The question addressed here is which pressure gives MgZn5S6 (Cm) a change in volume per atom of -6.15 %, to within 0.40 %. Runs are carried out with PBE in the unnamed code. The set of permitted settings is limited to 2, 4, 6 and 8 GPa, and any run must use one of these.

The search begins at 8 GPa, where the value is -9.30 %. Next is 4 GPa, which gives -5.23 %. It was chosen because the first run, at an extreme of the range, gave a value below the target, so only one side of the range was left to search. The target therefore lies between the results at 4 GPa and 8 GPa, so the next run is at 6 GPa, between the two. It gives -7.37 %. Linear interpolation between the results for 4 GPa and 6 GPa reaches the target of -6.15 % at about 4.9 GPa, which is not an available setting. Neither neighbour lies within tolerance, and the nearer result is that of 4 GPa, at -5.23 %.